Target for Hf2TaVSi4 (Pmmm): a lattice parameter c of 7.4600 Å, within 0.0090 Å. I vary the pressure and calculate each setting with r2SCAN in VASP. Runs are possible at 0, 3, 6 and 12 GPa only, so I have to work with those points.

Starting point: 6 GPa, giving 7.4794 Å.

The value so far is too high. Since pressure usually shortens the lattice parameters, I moved to 12 GPa, which gives 7.4321 Å. Between 6 GPa and 12 GPa there is no further setting to try. Their results bracket 7.4600 Å, but neither falls within the tolerance. I note 6 GPa as the closest, with 7.4794 Å, and a linear estimate of about 8.5 GPa for where 7.4600 Å would be reached.